Sought here is the shear strain between [0001] and [11-20] at which Si3N4 (P31c) attains a minimum direct gap of 4.796 eV, within 0.008 eV, as calculated with v2-sregTM in VASP. The crystal structures were relaxed with HSE06 before these calculations. At present, runs can be set up at 0, +1.8, +3.6 and +5.4 % only.

Starting at +1.8 %, the calculation yields 4.924 eV. This is above the target, and one run does not show which way to go, so a second run is made at +5.4 %. It gives 4.795 eV.

The target of 4.796 eV is met within the tolerance, and no further runs are needed. An interpolation between the runs places exactly 4.796 eV at about +5.37 %.